At which share of Hf replaced by Zr does the longitudinal speed of sound of HfSi2 (Cmcm) reach 5.82 km/s, within 0.08 km/s? PET-OMAD-S calculations in UPET are used to find out. Runs are available only at 0, 25, 50, 75 and 100 %.

At 0 %, the starting point, the result is 5.57 km/s. The first result, obtained at the outermost setting, is under the target. All remaining settings therefore lie in one direction, and the next run, with 25 %, gives 5.86 km/s. This meets the target of 5.82 km/s within the allowed deviation. No further runs are needed. Between the runs, the interpolated setting for exactly 5.82 km/s is about 21.6 %.